Among 12 crystals that contain tungsten, a crystal with a maximum zone-centre phonon frequency without LO shift of 811.58 cm⁻¹ (tolerance 20.00 cm⁻¹) was sought. Each candidate was calculated in turn with SevenNet-l3i5 in SevenNet. The mean atomic mass of each candidate was already known and is listed below.

| candidate | structure | mean atomic mass (u) |
|---|---|---|
| WSiC2 | P3m1 | 59.0 |
| TaW2N3 | P-3m1 | 98.4 |
| HfNbW2N4 | P3m1 | 86.9 |
| TaWMo2As4 | P-6m2 | 107.0 |
| W2SiGeO8 | I-4 | 49.7 |
| WMoC | I-4m2 | 97.3 |
| TaNbW2Mo2 | Amm2 | 138.9 |
| ZnCdW2O8 | P2 | 56.1 |
| TiW3Si5 | Cm | 82.2 |
| AgIrW2 | Pmm2 | 166.9 |
| W2MoSi6 | C2/m | 70.2 |
| V3WO8 | Cmmm | 38.7 |

Among crystals that contain tungsten, earlier data showed mean atomic mass and maximum zone-centre phonon frequency without LO shift mostly moving in opposite directions: a higher mean atomic mass usually meant a lower maximum zone-centre phonon frequency without LO shift. Candidates were picked accordingly.

TaW2N3 was calculated first. Its maximum zone-centre phonon frequency without LO shift came out at 631.88 cm⁻¹. The value was below the target. TiW3Si5 followed, with a lower mean atomic mass of 82.2 u, and yielded 440.87 cm⁻¹. Against expectation from the mean atomic mass, the result for TiW3Si5 moved away from the target. The search was continued. Since the value fell short of the target, V3WO8 was chosen for its lower mean atomic mass of 38.7 u. The result was 820.04 cm⁻¹. This crystal satisfied the criterion, and the search was closed.